The task is to tune the biaxial strain in the (100) plane for SiGe3O8 (Cmmm) until its volume per atom is 9.09 Å³, give or take 0.01 Å³. Each run is an r2SCAN calculation in VASP. The setting is limited to a fixed set. It can take 0, +0.5, +1 and +1.5 %, and nothing in between.

We start at +1.5 %. The result is 9.16 Å³. The current result is too high. We know that stretching a crystal usually gives it more volume. So we move to +0.5 %. The result there is 9.01 Å³. From the last two runs, a linear estimate gives about +1.03 %. The closest setting we can use is +1 %. This gives 9.09 Å³. This meets the target of 9.09 Å³. The search took three runs.